**Solving for the pressure at which WPI (P-6m2) reaches a target density**

The pressure is varied for WPI (P-6m2). The aim is a density of 10.11 g/cm³, with a tolerance of 0.04 g/cm³. VASP 6.6.1 computes each run with PBE+D3(BJ). We can run the calculation at 0, 2, 4 and 8 GPa, and at no other setting.

At 0 GPa, the first run yields 9.68 g/cm³. The value so far is too low. We know that pressure raises the density. The next setting is therefore 2 GPa. It gives 9.91 g/cm³.

The linear estimate from the last two runs is about 3.7 GPa. We run the nearest setting, 4 GPa. The result is 10.11 g/cm³. The target of 10.11 g/cm³ is met within the tolerance. The search stops here.